## Density of InAg2IN2 (I-4m2) versus biaxial strain in the (001) plane: search for a target value

The aim is to find the biaxial strain in the (001) plane at which the density of InAg2IN2 (I-4m2) reaches 7.675 g/cm³, within 0.006 g/cm³. Calculations with PBEsol in VASP are used. The available settings are limited to 0, +0.5, +1 and +1.5 %.

Starting at +0.5 %, the result is 7.758 g/cm³. The result so far is too high. The search continues on the side indicated by the fact that stretching a crystal usually lowers its density, with +1 % giving 7.719 g/cm³. By linear estimate from the last two runs, the target lies at about +1.56 %. The run at +1.5 %, the nearest setting available, gives 7.679 g/cm³. This is within tolerance of the target, 7.675 g/cm³, and the search ends after three runs.